**Finding the pressure that gives CaAl2SnO6 (R32) a desired density**

Suppose we need the density of CaAl2SnO6 (R32) to be 5.373 g/cm³, within 0.020 g/cm³. Calculations with PBEsol in GPAW tell us which pressure achieves this. Calculations are available only at the following settings: 0, 5, 10 and 15 GPa.

Starting at 0 GPa, the result is 5.099 g/cm³. With the result too low, we can rely on a simple physical fact: pressure raises the density. The setting that this suggests next is 10 GPa, and it gives 5.364 g/cm³. With that, the target is met within the tolerance, and the search ends.